# Crystals of space group R3m screened for a target longitudinal speed of sound

This entry records the search for a crystal, among 13 crystals of space group R3m, with a longitudinal speed of sound of 4.887 km/s, within 0.100 km/s. The longitudinal speed of sound is calculated with MACE-MPA-0 in MACE 0.3.16, one candidate at a time.

The mean atomic mass of each candidate is already known and is listed below.

```
candidate     mean atomic mass (u)
ZrHf4C4O                        87
Co2Ni2IrSi10                    47
Ta2Co7Mo4                       89
TiTaNb2Co8                      74
Cd2AgAuSb2                     129
GeSnTeSe                        99
YSc2Al2Sb5                      84
Li2Ag                           41
Mg5SeS4                         33
Zr3Hf2Pb5O15                    76
VTl3SeS3                       105
CoNiSi2Ge2                      53
Al3In2Sb2As3                    78
```

Among crystals of space group R3m, earlier results indicate that a higher mean atomic mass mostly goes with a lower longitudinal speed of sound. The choice of candidates follows this trend.

Al3In2Sb2As3 is taken as the starting candidate, and its longitudinal speed of sound is found to be 4.253 km/s. This lies below the target. With its lower mean atomic mass of 74 u, TiTaNb2Co8 is calculated next and gives 5.736 km/s. With the value too high, Zr3Hf2Pb5O15 is chosen next for its higher mean atomic mass of 76 u. The calculation returns 4.831 km/s. This lies within the tolerance around the target of 4.887 km/s, so this crystal is the one sought. The search required three runs.